For Cd3HgPd3Sn (Pm), we look for the biaxial strain in the (100) plane at which the in-plane stress comes to -2.67 GPa, allowing a deviation of 0.30 GPa. Each run uses PBE in VASP 6.6.1. Calculations are available only at the following settings: -2, -1, +1 and +2 %.

The first run, at +1 %, gives 1.48 GPa.

So far the result is too high. We know that more stretching needs more tensile stress. Following that, the next run uses -1 % and yields -1.45 GPa.

Drawing a straight line through the last two points gives an estimate of about -1.8 %. We run the nearest setting, -2 %, and get -2.61 GPa.

That value lies close enough to the target of -2.67 GPa, and the search stops after three runs.